PBEsol calculations in Quantum ESPRESSO, one candidate at a time, seek an elastic constant C13 of 58.8 GPa (within 5.0 GPa) among 11 crystals of space group R-3m that contain carbon. Earlier calculations provide the formation energy of every candidate, listed below.

```
candidate	formation energy (eV/atom)
Ga4C3	0.507
CdCN2	0.054
B4C3	0.224
Ti2AsC	-0.889
Zr2CN	-1.496
ZnCN2	-0.046
ZrTaC2	-0.861
Ti2CO	-1.895
TiTaC2	-0.860
MgCN2	-0.683
TaSiC2	0.058
```

Earlier results for crystals of space group R-3m that contain carbon show that a higher formation energy mostly goes with a lower elastic constant C13. This guides the choice among the candidates.

Starting with Zr2CN gives 144.1 GPa.

Too high. Next is ZnCN2, whose formation energy is higher at -0.046 eV/atom, giving 86.8 GPa.

To bring the value down, Ga4C3 with a higher formation energy (0.507 eV/atom) is calculated next: 56.9 GPa.

With the result inside the tolerance of the target, this crystal is the one sought. The search took three runs.